Searching among crystals of space group P4/mmm that contain oxygen for a given density

The goal is a density of 5.871 g/cm³, to within 0.080 g/cm³, among 14 crystals of space group P4/mmm that contain oxygen. Candidates are calculated one after another with PET-OMat-S in UPET 0.3.1.

For all candidates, the mean atomic mass is known in advance:

```
candidate   mean atomic mass (u)
Ca2VSnO6                      35
BaFe2PbO6                     55
EuBi2BrO4                     89
Ba2ZrMnO6                     52
CaZrCo2O6                     35
BaSr2Nb3O9                    49
Ba2InAsO6                     56
Ba3Ti2SnO9                    51
CaNb2PbO6                     53
Ba2CuTeO2                     83
Sr2ZrNbO6                     46
LaYAl2O6                      38
Ba2NbFeO6                     52
La2MnAlO6                     46
```

Among crystals of space group P4/mmm that contain oxygen, a higher mean atomic mass has mostly gone with a higher density in earlier results, and the search uses this. We start with BaFe2PbO6 and obtain 7.289 g/cm³. The value exceeds the target, so the next candidate has a lower mean atomic mass. Ca2VSnO6, at 35 u, gives 4.586 g/cm³. Since that is too low, CaNb2PbO6, with a higher mean atomic mass of 53 u, is next. Result: 6.469 g/cm³. Too high, so next comes a crystal with a lower mean atomic mass: LaYAl2O6, at 38 u. It gives 5.892 g/cm³. That is the crystal sought. Search complete after four runs.